One by one, 12 crystals that contain molybdenum are calculated with r2SCAN in GPAW, with the goal of finding a volume per atom of 12.49 Å³ within 0.30 Å³. The table below lists the mean atomic mass of each candidate, which is already known.

```
candidate,mean atomic mass (u)
W2MoSi4Ge2 (C2/m),80.14
Ta2WMoP4 (Pmm2),95.70
Zn3MoN4 (P2_1),43.51
TaMo (R-3m),138.45
NbMoCN (P4/mmm),53.72
NbMo3SiC3 (Immm),55.61
TiMo (Cmme),71.91
Ba2WMoO6 (Fm-3m),65.04
CrMoN2 (P-3m1),43.99
TaNbMo2As8 (P1),88.76
AgMo (Cmme),101.91
HfTiMo2N4 (Pmm2),59.29
```

Among crystals that contain molybdenum, a higher mean atomic mass has mostly gone together with a larger volume per atom in earlier results, and the search makes use of this. Starting with TiMo, we obtain a volume per atom of 16.25 Å³. Being above the target, this result leads us to Zn3MoN4, which has a lower mean atomic mass of 43.51 u. The calculation returns 12.33 Å³. The search thus ends with this crystal, which matches the target of 12.49 Å³ within the tolerance. In total it took two runs.